We asked at which strain along [010] under uniaxial stress the mean nearest-neighbour distance of W3MoO12 (Pmm2) reaches 1.832 Å, to within 0.001 Å, and answered this with PET-OMAD-S calculations in UPET. Runs could be performed only at -2.4, -1.2, 0, +1.2 and +2.4 %.

A first run at 0 % gives 1.825 Å.

At this point the value is too low. It is known that stretching a crystal usually moves its atoms apart. Following this, we chose +2.4 %, which gives 1.832 Å.

This is within the tolerance of the target, and the search ends here.